Question: what strain along [0001] under uniaxial stress gives GaInN2 (P3m1) a band gap of 0.218 eV, within 0.020 eV? Runs at several settings with MS2 in GPAW 26.7.0 answer it. Structural relaxation was done first, with PBEsol, and the calculations here were run on the resulting structures. Only the following settings can be run: -1.2, 0, +1.2 and +2.4 %.

At -1.2 % the result is 0.404 eV. Next run: +1.2 %, which gives 0.263 eV. It was chosen because the first run used a setting at one end of the range and gave too high a value, so all remaining candidates lie on one side.

The linear estimate from the last two runs is about +2.0 %. The nearest setting that can be used is +2.4 %. It gives 0.178 eV. Since +1.2 % and +2.4 % are adjacent settings and the target 0.218 eV lies between their results, the search cannot go further. Neither result is within the tolerance. The closer is +2.4 %, giving 0.178 eV. A linear estimate between the two places the target at roughly +1.8 %.

The following table sets out each of these runs in the order in which it was made.

\begin{tabular}{lr}
\hline
strain (\%) & band gap (eV) \\
\hline
-1.2 & 0.404 \\
1.2 & 0.263 \\
2.4 & 0.178 \\
\hline
\end{tabular}